Search for a specified density in crystals of space group I-42d

The aim is to find, among 13 crystals of space group I-42d, one whose density equals 5.34 g/cm³ within 0.09 g/cm³. Candidates are calculated one at a time with MACE-MPA-0+D3(BJ), using MACE 0.3.16. For each candidate, the mean atomic mass is available in advance, as listed below.

| candidate | mean atomic mass (u) |
|---|---|
| Mg2GeO4 | 26.5 |
| Lu2MgS4 | 71.8 |
| LiInTe2 | 94.2 |
| LiGaSe2 | 58.7 |
| LiAlTe2 | 72.3 |
| Ge2SiN4 | 32.8 |
| ZnSnP2 | 61.5 |
| MgGeP2 | 39.7 |
| ZnSnAs2 | 83.5 |
| InAlN2 | 42.5 |
| GaAgTe2 | 108.2 |
| AlCuTe2 | 86.4 |
| SnO2 | 50.2 |

Among crystals of space group I-42d, a higher mean atomic mass mostly goes with a higher density, according to earlier results. The search uses this trend. For LiGaSe2, the first candidate, the density comes out as 4.27 g/cm³. Since the result falls short of the target, the next candidate has a higher mean atomic mass. This is AlCuTe2 (86.4 u), which gives 5.30 g/cm³. This crystal is therefore the one sought, found after two runs.